## In2Cd3GeO8 (Cm): strain along [100] under uniaxial stress required for a given volume per atom

We look for the strain along [100] under uniaxial stress at which In2Cd3GeO8 (Cm) has a volume per atom of 13.080 Å³, within 0.005 Å³. The runs use LDA in VASP 6.6.1. Admissible settings: -3, -2, -1 and 0 %. No intermediate values can be computed.

The search begins at -1 %, where the value is 13.122 Å³. The value so far is too high. Since stretching a crystal usually gives it more volume, the next run uses -2 %. It gives 13.094 Å³. The last step went the right way but not far enough, so the next run is at -3 %, further on. It gives 13.068 Å³. Result: no setting is within the tolerance. The target 13.080 Å³ is bracketed by the neighbours -3 % and -2 %, but both miss it. Closest: -3 %, with 13.068 Å³. Linear estimate for the target: about -2.5 %.